Using AM05 in Elk 10.4.9, we look for the biaxial strain in the (001) plane that brings the Fermi velocity of ZrNbN2 (P4/mmm) to 7.662 ×10⁵ m/s, within 0.030 ×10⁵ m/s. The geometries used here come from an earlier relaxation with PBE. We can run calculations at 0, +1.2, +2.4 and +3.6 % and at no other settings.

The search begins with a run at 0 %, giving 8.291 ×10⁵ m/s.

The first setting tried sits at the edge of the range, and the result was too high. Only settings on one side are left to try. +2.4 % comes next and yields 7.955 ×10⁵ m/s.

From a straight line through the last two runs, the target should lie near +4.5 %. A run at +3.6 %, the nearest setting on offer, gives 7.673 ×10⁵ m/s.

That is close enough to the target of 7.662 ×10⁵ m/s, and the search stops after three runs.